Finding the pressure that gives Si5SnC6 (C2) the wanted lattice parameter b

The question is simple to state: what pressure gives Si5SnC6 (C2) a lattice parameter b of 4.388 Å, to within 0.006 Å? Calculations with LDA in VASP provide the answer. The settings at which I am able to carry out runs are 0, 5, 10, 15 and 20 GPa.

The first run, at 0 GPa, gives 4.454 Å.
My result is too high at this point. Since pressure usually shortens the lattice parameters, the next setting should be 5 GPa. It gives 4.421 Å.
The linear estimate from the last two runs puts the target at about 10.0 GPa. The nearest setting I can use is 10 GPa, and there I get 4.391 Å.
This result lies within the tolerance of the target value, so no further run is needed.

To close, I list the runs described above in the table below, kept in the order in which I ran them.

| pressure (GPa) | b (Å) |
|---|---|
| 0 | 4.454 |
| 5 | 4.421 |
| 10 | 4.391 |